### Finding the biaxial strain in the (001) plane at which Al2AsP (P-4m2) reaches a given mean nearest-neighbour distance

We want to find the biaxial strain in the (001) plane that brings the mean nearest-neighbour distance of Al2AsP (P-4m2) to 2.428 Å, with a tolerance of 0.002 Å, using PBE calculations in VASP. Only the settings -2.4, -1.2, 0, +1.2 and +2.4 % are open to calculation, so the search proceeds over this list alone.

At 0 %, the starting point, the result is 2.418 Å. At this stage the value is too low. It is known that stretching a crystal usually moves its atoms apart, and so the setting +2.4 % should bring the value closer to the target. The run gives 2.438 Å. A straight line through the last two runs reaches the target at about +1.2 %. The nearest available setting is +1.2 %, and it gives 2.428 Å. This is within the tolerance of the target, so the search ends here.